**Which of the crystals of space group P6_3 that contain sulfur has the band gap on the k-point mesh we want?**

Which of 12 crystals of space group P6_3 that contain sulfur has a band gap on the k-point mesh of 1.21 eV, within 0.05 eV? I calculate the band gap on the k-point mesh with PBE in VASP 6.6.1, one candidate at a time. Zero stands for any gap under 0.1 eV.

Below is the mean atomic mass of all candidates, known before the search.

```
candidate  mean atomic mass (u)
Sm3CrBeS7                 61.38
Nd3CrBeS7                 59.85
Sm3AlFeS7                 63.19
Er3CrFeS7                 69.50
Ho3CdNiS7                 74.19
Sm3AlNiS7                 63.43
Nd3AlNiS7                 61.90
Nd3AlCoS7                 61.92
Sm3MnAlS7                 63.12
Nd3MnGaS7                 65.15
Nd3MnAlS7                 61.59
Sm3MnGaS7                 66.68
```

Earlier results for crystals of space group P6_3 that contain sulfur show that those with a higher mean atomic mass mostly have a smaller band gap on the k-point mesh. I use this to choose the next candidate.

I start with Nd3AlCoS7. The calculation gives 0.00 eV. This is too low, so I take a crystal with a lower mean atomic mass next: Nd3CrBeS7, whose mean atomic mass is 59.85 u. It gives 1.18 eV. This is the crystal I was looking for, so the search ends after two runs.